ReB2 (P6_3/mmc): pressure required for a target volume per atom

Calculations with LDA in SIESTA determine at which pressure the volume per atom of ReB2 (P6_3/mmc) reaches 8.731 Å³ within 0.020 Å³. Runs exist for 0, 2, 4 and 8 GPa and for no other setting.

We start at 0 GPa, which gives 8.870 Å³.

4 GPa is chosen next because the value is too high and pressure lowers the volume per atom. It gives 8.774 Å³.

Continuing in the same direction to 8 GPa gives 8.682 Å³, as the last step was not large enough.

No setting meets the tolerance. The target 8.731 Å³ lies between the results for the neighbouring settings 4 GPa and 8 GPa, and neither is close enough. The closest is 4 GPa, with 8.774 Å³. Linear interpolation reaches the target at about 5.9 GPa.